# Progress on screening films with (010) faces by band gap

This search goes through 14 films with (010) faces looking for a band gap of 1.683 eV, within 0.100 eV. We run PBEsol in Quantum ESPRESSO 7.5 on one candidate at a time. For each candidate, the mean nearest-neighbour distance is known from calculations done before. The values are:

| candidate | crystal structure | film | mean nearest-neighbour distance (Å) |
|---|---|---|---|
| ScVSi2(010) | Pmc2_1 | 15.1 Å | 2.468 |
| Ta2W(010) | Fmmm | 11.5 Å | 2.739 |
| BaCSNCl(010) | P2_1/m | 4.6 Å | 1.939 |
| Si2N2O(010) | Cmc2_1 | 11.0 Å | 1.654 |
| La2AuPt(010) | Amm2 | 5.9 Å | 2.928 |
| Ti2SiGe(010) | C2/m | 3.6 Å | 2.565 |
| CsO(010) | Immm | 9.5 Å | 2.170 |
| ScInN2(010) | Pna2_1 | 10.6 Å | 2.063 |
| SnSiO4(010) | Cmmm | 16.1 Å | 1.843 |
| Zr2Hf3C5(010) | Immm | 6.9 Å | 2.264 |
| YNbO4(010) | P2/c | 10.8 Å | 1.931 |
| AlGa2AsP2(010) | Cm | 3.9 Å | 2.312 |
| ZrHf2Ti2N5(010) | Imm2 | 8.8 Å | 2.123 |
| Al2GaIn2As5(010) | Cm | 4.1 Å | 2.445 |

We lean on earlier results for films with (010) faces, in which a larger mean nearest-neighbour distance mostly goes together with a smaller band gap.

Starting with BaCSNCl(010), we get a band gap of 4.150 eV.

Too high. Going to a larger mean nearest-neighbour distance, we tried Ti2SiGe(010) (2.565 Å) and got 0.000 eV.

A linear estimate from the last two results points to a mean nearest-neighbour distance near 2.311 Å. The nearest remaining candidate is AlGa2AsP2(010) (2.312 Å), which gives 1.795 eV.

The result is above the target, so the next pick has a larger mean nearest-neighbour distance. That is Al2GaIn2As5(010), with 2.445 Å, and it gives 1.632 eV.

So this is the crystal we were looking for, and the search ends after four runs.